Finding which of the 14 crystals that contain selenium has a maximum zone-centre phonon frequency without LO shift of 161 cm⁻¹, within 10 cm⁻¹, meant calculating the candidates one after the other, which I did with PET-OMat-S in UPET. Below is a table of the candidates with their mean atomic mass, known in advance.

```
candidate    structure  mean atomic mass (u)
NiAgSe2S2         P2/m                  64.8
Pb8Te4SeS3        R-3m                 146.4
MgNiSe2             Cm                  60.2
Cd4Hg2Se3S3       P3m1                  98.7
RbBiP2Se6         P2_1                  83.0
Sr3SiSe           P3m1                  74.0
Cd6Te3Se2S        C2/m                 103.9
HgPb2Te2Se       P-3m1                 158.2
CrHSe2            Cmcm                  52.7
ZnCdSe2           P3m1                  83.9
Zn7Se3S4           R3m                  58.8
Mg8Te2Se3S3       P3m1                  48.9
Zn3Te2Se          Imm2                  88.4
Cd5Te4Se          C2/m                 115.1
```

Among crystals that contain selenium, a higher mean atomic mass has mostly gone with a lower maximum zone-centre phonon frequency without LO shift in earlier results, which helped decide which candidate to try.

The first candidate was ZnCdSe2, with a maximum zone-centre phonon frequency without LO shift of 195 cm⁻¹.

That is too high, so next I took a crystal with a higher mean atomic mass: Zn3Te2Se, whose mean atomic mass is 88.4 u. It gave 197 cm⁻¹.

Zn3Te2Se did not behave as the rule of thumb suggested and moved the result away from the target. Evidently the mean atomic mass is not the whole story, and I kept going. Since the result was above the target, I moved to Cd4Hg2Se3S3, with a higher mean atomic mass of 98.7 u, and got 262 cm⁻¹.

Against expectation, the value for Cd4Hg2Se3S3 drifted away from the target, a sign that the mean atomic mass is not all that matters. I went on searching. To bring the value down, the next candidate needed a higher mean atomic mass, so I took Cd6Te3Se2S (103.9 u), which gave 159 cm⁻¹.

This time the result was 159 cm⁻¹ for Cd6Te3Se2S, close enough to 161 cm⁻¹, and four runs had been enough.